Matching a required estimated Vickers hardness within a set of crystals that contain germanium

Calculations with PET-MAD-S 1.6 in UPET 0.3.1 are used to find, among 12 crystals that contain germanium, one whose estimated Vickers hardness equals 9.9 GPa within 0.6 GPa. One candidate is calculated at a time. The table below lists, for each candidate, the volume per atom obtained in earlier calculations.

```
candidate,volume per atom (Å³)
Si3Ge3N8 (R3),10.4
Si2Ge3SnN8 (P1),11.3
Si4GeSn3 (Pm),25.8
Si2GeSn (P31m),24.2
Ge3C (Cm),16.9
GeSn3C2 (Cmc2_1),19.5
Si4Ge5Sn (I-4),22.6
Si4GeC5 (R3m),10.7
GeSn3C2 (P3m1),19.6
Ge4C (I-4m2),17.9
SiGe (P-6m2),21.4
Si9GeC4 (Cm),14.0
```

In earlier results for crystals that contain germanium, the estimated Vickers hardness was mostly lower when the volume per atom was larger. This tendency is used to select among the candidates. GeSn3C2 (P3m1) is taken first. Its estimated Vickers hardness comes out as 6.9 GPa. Too low, so the search moves to a smaller volume per atom. Ge3C, with 16.9 Å³, gives 9.8 GPa. The search therefore ends with this crystal, having required two runs in total.